Our target is a density of 3.15 g/cm³ for VAsO5 (P-1), within 0.01 g/cm³. We vary the biaxial strain in the (001) plane and calculate each setting with PBE+D3(BJ) in GPAW 26.7.0. The answer has to come from a fixed set of settings, because runs are possible only at 0, +1, +2 and +3 %.

At +2 %, our first run yields 3.13 g/cm³. So far the result is too low. We know that stretching a crystal usually lowers its density. This points us to 0 %, and the run there gives 3.25 g/cm³. The runs at 0 % and +2 % lie on either side of the target. We therefore calculate at +1 % and find 3.19 g/cm³. The search ends without a match. Between the neighbouring settings +1 % and +2 % the result crosses 3.15 g/cm³, yet both miss the tolerance. +2 % gives the nearest value, 3.13 g/cm³, and the crossing lies at about +1.7 % by linear interpolation.